The task: find the strain along [001] under uniaxial stress at which AlGa4SbAs4 (Imm2) has a mean nearest-neighbour distance of 2.508 Å, give or take 0.001 Å. Calculations with PBE, run in Quantum ESPRESSO 7.5, will answer it. For this question, the allowed settings are -3.6, -2.4, -1.2 and 0 %. A run at any other setting is not possible.

The first calculation, at −1.2 %, gives 2.511 Å.

So far the value is too high. Since stretching a crystal usually moves its atoms apart, the next setting should lie on the side this points to, so we try −2.4 %. It gives 2.508 Å. This result is close enough to the target of 2.508 Å, and the search stops here after two runs.